The task was to find the strain along the line at right angles to a shortest lattice vector under uniaxial stress that brought the ionisation energy of BiSb5Te9 (single layer) to 5.094 eV, within 0.005 eV. Each run was a PBE calculation done in VASP. We could only run calculations at -2, -1, 0, +1 and +2 %, so we limited the search to these settings.

At 0 %, the first calculation gave 5.069 eV. The value was below the target, but a single run did not show the direction to move in. We tried +2 % next and got 5.112 eV. We drew a straight line through the last two results. It crossed the target at about +1.2 %, so we ran the nearest available setting, +1 %, and got 5.094 eV. That met the target: at +1 % the value was 5.094 eV. We needed three runs in total to reach 5.094 eV.

The table below lists all the runs described above, in the order in which they were made.

```
strain (%)	ionisation energy (eV)
0	5.069
2	5.112
1	5.094
```